Problem: 10 crystals of space group I2_12_12_1 that contain phosphorus are candidates for a formation energy of −0.331 eV/atom, within 0.010 eV/atom. We calculate them one by one with PET-OMat-S in UPET.

Start from volume per atom, known for each candidate from earlier calculations.

| candidate | volume per atom (Å³) |
|---|---|
| MgSiAsP | 22.572 |
| AlBPN | 11.435 |
| MgPbAsP | 28.603 |
| GaBP2 | 15.751 |
| AlGa3As2P2 | 22.243 |
| MgGeAsP | 24.001 |
| MgSnAsP | 27.022 |
| AlGaAsP | 22.211 |
| MgSnBiP | 31.232 |
| ZnGeSbP | 24.819 |

Guide: in earlier results for crystals of space group I2_12_12_1 that contain phosphorus, the formation energy is mostly higher where the volume per atom is larger. Calculating ZnGeSbP first yields a formation energy of −0.054 eV/atom. Too high, so the next pick has a smaller volume per atom: GaBP2, 15.751 Å³, giving −0.253 eV/atom. The last two results, on a straight line, meet the target at a volume per atom of about 12.197 Å³. Nearest among those left: AlBPN, 11.435 Å³, giving −0.449 eV/atom. After three runs, the search for −0.331 eV/atom stops without a match. The results and the search rule require a volume per atom between 11.435 Å³ and 15.751 Å³, and none of the remaining candidates lies in that interval. The nearest value found was −0.253 eV/atom, for GaBP2.